The elastic constant C33 of Mg3ZnO4 (I4/mmm) as a function of biaxial strain in the (001) plane, and where it meets the target

For Mg3ZnO4 (I4/mmm), we look for the biaxial strain in the (001) plane that brings the elastic constant C33 to 293.36 GPa, allowing a tolerance of 2.00 GPa. Each run is a calculation with PBEsol in Quantum ESPRESSO. It is worth stating the constraint explicitly: the only settings available for runs are 0, +1.2, +2.4 and +3.6 %.

At 0 %, the starting point, the result is 278.53 GPa.

The first run used a setting at one end of the available range, and its value came out too low. Only settings on one side remain, so the next run uses +1.2 %. It gives 294.14 GPa.

The result is close enough to the target of 293.36 GPa, and no further runs are needed.